**The hunt through crystals of three elements for a given band gap**

To find which of 12 crystals of three elements reaches a band gap of 2.0 eV, to within 0.1 eV, the candidates go through PBEsol+D3(BJ) calculations in PySCF 2.15.1 one at a time. The atomic positions and cell shapes were taken from PBE+D3(BJ) relaxations done beforehand.

We already have the mean atomic mass of each crystal, as listed here.

```
candidate  structure  mean atomic mass (u)
LiGaCl4         C2/m                  36.4
Sn2SeS3           Cm                  68.8
Ag2ICl          P4mm                  94.5
In8Se5S3        P3m1                  88.1
Sn2SeS3         P3m1                  68.8
CaH2O2         P-3m1                  14.8
AlBN2          P-3m1                  16.5
Cd2BrCl3        P3m1                  68.5
CdHgBr4         C2/m                 105.4
Al4SeS3         P3m1                  35.4
Al2SeS          P3m1                  41.2
In4SeS3         P3m1                  79.3
```

A pattern from earlier results for crystals of three elements helps here: those whose mean atomic mass is higher mostly have a band gap that is smaller. The first candidate is In4SeS3, with a band gap of 0.5 eV. The value is below the target, so the next choice is Al2SeS, with a lower mean atomic mass of 41.2 u, and it gives 1.2 eV. Since the result is too low, the search turns to AlBN2, whose mean atomic mass is lower at 16.5 u. Its result is 2.0 eV. This crystal meets the target, and the search stops here.